### Control of volume per atom in Hf3NbO8 (I-42m) by strain along [001] under uniaxial stress

We determine the strain along [001] under uniaxial stress at which the volume per atom of Hf3NbO8 (I-42m) reaches 11.14 Å³ to within 0.01 Å³, using MACE-MPA-0 calculations in MACE 0.3.16. Runs are available exclusively at -1.5, -1, -0.5 and 0 %, and no intermediate settings were examined.

At 0 %, the first run returns 11.21 Å³. The result to date is too high. It is established that stretching a crystal usually gives it more volume, so the search continues with -0.5 %, for which a value of 11.17 Å³ is obtained.

The last two runs, joined by a straight line, indicate a setting of about -0.87 %. The nearest available choice is -1 %, returning 11.14 Å³. Agreement with 11.14 Å³ is thus achieved within the tolerance, concluding the search after three runs.

The runs described above are listed below in the order in which they were carried out.

\begin{tabular}{lr}
\hline
strain (\%) & volume per atom (Å³) \\
\hline
0 & 11.21 \\
-0.5 & 11.17 \\
-1 & 11.14 \\
\hline
\end{tabular}